Adjusting the pressure to obtain a chosen density for YTaO4 (P-4m2)

At which pressure does the density of YTaO4 (P-4m2) come to 8.2 g/cm³, within 0.1 g/cm³? This question is answered here with PBEsol calculations in SIESTA 5.4.2. Only the settings 0, 4, 8, 12 and 16 GPa were available for the runs.

Starting at 12 GPa, the calculation returns 8.7 g/cm³. It is known that pressure raises the density. As the current value was too high, this pointed towards 4 GPa, and that run returned 8.4 g/cm³. The last two runs give a straight line that meets the target at roughly -1.3 GPa, and the run at the closest available setting, 0 GPa, gives 8.2 g/cm³. This is close enough to the target of 8.2 g/cm³, so the search ended after three runs.